# Which of the films that contain aluminium has the ionisation energy I want?

I look for an ionisation energy of 5.2 eV, within 0.1 eV, among 8 films that contain aluminium. The calculations are done with r2SCAN+D3(BJ) in GPAW 26.7.0, one crystal at a time. The geometries used here come from an earlier relaxation with r2SCAN, which is a different method. Earlier calculations give me the band gap for each candidate, as follows.

```
candidate        crystal structure    film  band gap (eV)
AlGa2SbAs2(100)              I-4m2   8.2 Å          1.046
AlP(10-10)                wurtzite   6.7 Å          2.189
AlGaPN(11-20)                 P3m1   8.7 Å          1.099
AlGaInP3(010)                   Cm   7.9 Å          1.711
AlGa4As5(010)                   Cm   6.0 Å          0.571
AlGa2As2P(010)                Imm2   7.9 Å          1.414
AlIn2As3(100)                I-4m2  10.5 Å          1.090
Al3As2P(100)                 I-4m2  10.0 Å          1.196
```

Within films that contain aluminium, earlier results point to a trend: the band gap and the ionisation energy mostly increase together. I choose the next candidate with this in mind.

1. Starting with AlP(10-10), I get 6.0 eV.
2. That is too high, so I turn to a crystal with a smaller band gap: AlGa2SbAs2(100), at 1.046 eV. It gives 5.0 eV.
3. A linear estimate from the last two runs gives a band gap of about 1.275 eV. The closest candidate still available is Al3As2P(100), at 1.196 eV, and it comes out at 5.7 eV.
4. From a linear estimate based on the last two results, the target should lie near a band gap of 1.089 eV. The closest remaining candidate is AlIn2As3(100) (1.090 eV). It gives 5.2 eV.

The result lies within the tolerance of the target, which makes this the crystal I wanted.